### Search among crystals of space group P-3m1 for a set mean nearest-neighbour distance

Among 14 crystals of space group P-3m1, one with a mean nearest-neighbour distance of 2.54 Å (tolerance 0.03 Å) is sought. The mean nearest-neighbour distance is calculated candidate by candidate using SevenNet-l3i5 in SevenNet 0.13.0.

Known values of mean atomic mass for the candidates are as follows.

```
candidate   mean atomic mass (u)
PtSb2                      146.2
Ni2Si3                      40.3
CoNi2Si6                    38.3
In2AuSb3                   132.0
La2SO2                      68.4
ZrGe3Sn2O9                  46.0
Lu2SeO2                     92.2
Co2NiPdSn4                  94.7
LaYFe2O6                    43.5
Sr2ReGeO6                   53.0
LiNbO2                      33.0
Hf2TiO6                     55.6
Zn3Te2Se                    88.4
MgZn2Au3                   124.3
```

In earlier results for crystals of space group P-3m1, those with a higher mean atomic mass have mostly had a larger mean nearest-neighbour distance. This trend, which holds for crystals of space group P-3m1, is used to guide the choice. MgZn2Au3 is tried first and gives 2.76 Å. As the result is too high, the search moves to a lower mean atomic mass, choosing Co2NiPdSn4 (94.7 u). This gives 2.58 Å. On a linear estimate, the target corresponds to a mean atomic mass near 88.1 u. Among the remaining crystals Zn3Te2Se is closest, at 88.4 u, and its result is 2.79 Å. Zn3Te2Se goes against the expected trend, moving the result away from the target. Other factors besides the mean atomic mass must matter. As the result is too high, the search moves to a lower mean atomic mass, choosing Hf2TiO6 (55.6 u). This gives 2.13 Å. A straight line through the last two results puts the target at a mean atomic mass of about 76.0 u. Of the candidates left, La2SO2 comes nearest (68.4 u), and it gives 2.55 Å. With this result the crystal sought has been found, and the search ends.